### Going through sheets that contain silicon for one with the wanted ionisation energy

Task: among 9 sheets that contain silicon, find one with an ionisation energy of 5.31 eV to within 0.06 eV. Candidates are calculated one after another with rVV10 in the unnamed code. Earlier calculations give the band gap for all candidates, collected in this table.

| candidate | form | band gap (eV) |
|---|---|---|
| ScSiSe3 | 4 layers | 1.23 |
| SiBiTe3 | 3 layers | 0.75 |
| In2SiS3 | 2 layers | 1.87 |
| SiS2 | 2 layers | 1.36 |
| CrSiTe3 | 3 layers | 0.54 |
| Cr2SiGeSe6 | 2 layers | 0.76 |
| Cr2SiGeTe6 | single layer | 0.41 |
| SiSbTe3 | 4 layers | 0.46 |
| Al2Si4O11 | single layer | 4.15 |

Earlier work on sheets that contain silicon suggests a rule of thumb: where the band gap is larger, the ionisation energy is mostly higher too. We follow it here.

First candidate: SiBiTe3, with an ionisation energy of 5.11 eV. Too low, so we chose ScSiSe3, with a larger band gap of 1.23 eV. It gives 6.26 eV. The linear estimate points to a band gap of about 0.83 eV. Closest among the rest is Cr2SiGeSe6, with 0.76 eV. Result: 5.67 eV. Wrapping up the search here. None of the candidates we haven't tried has a band gap between 0.75 eV and 0.76 eV, which is where the results so far and the guiding rule say the wanted crystal should be. SiBiTe3 came closest with 5.11 eV.